Finding the biaxial strain in the (0001) plane at which MgZnSe2 (P3m1) reaches a target mean nearest-neighbour distance

Target: a mean nearest-neighbour distance of 2.513 Å for MgZnSe2 (P3m1), within 0.001 Å. Setting to vary: biaxial strain in the (0001) plane. Each value is calculated with SevenNet-l3i5 in SevenNet 0.13.0. The setting is limited to a fixed set. It can take -1.5, -1, -0.5 and 0 %, and nothing in between.

Starting at 0 % gives 2.518 Å.

So far the value is too high. Physics helps here: stretching a crystal usually moves its atoms apart. The next run therefore uses -0.5 % and gives 2.513 Å.

The tolerance is met, and no further run is needed.